This part looks for the share of Ni replaced by Pt that gives AlNi3 (Cu3Au type) a bulk modulus of 248.7 GPa, within 2.0 GPa. All runs use r2SCAN in the unnamed plane-wave code. The settings we can compute are limited to 0, 16.7, 50, 83.3 and 100 %.

The starting point is 50 %, with a result of 220.0 GPa. The result is too low, and with just one run the direction is unclear. We therefore try 83.3 %, which gives 237.0 GPa. The last step helped but did not go far enough, so we move on to 100 %. The result there is 247.8 GPa. This meets the target of 248.7 GPa within the tolerance, so no further runs are needed.